### Search over biaxial strain in the (0001) plane for a target mean nearest-neighbour distance in Zn2NiO3 (P-3m1)

At what biaxial strain in the (0001) plane does the mean nearest-neighbour distance of Zn2NiO3 (P-3m1) come to 2.1257 Å, within 0.0010 Å? To answer this, we ran calculations with PBE in the unnamed plane-wave code at a sequence of settings. Our runs are restricted to -3, -2, -1 and 0 %, which means any answer must come from among these points.

At 0 %, the first calculation returned 2.1397 Å. Since stretching a crystal usually moves its atoms apart, and the value found so far was too high, the search shifted to −1 %, where the result was 2.1323 Å.

Drawing a straight line through the two most recent results puts the target near −1.9 %. We therefore chose −2 %, which is as close as the settings allow, and found 2.1252 Å. The result matches the target of 2.1257 Å within the tolerance, and with three runs made the search was finished.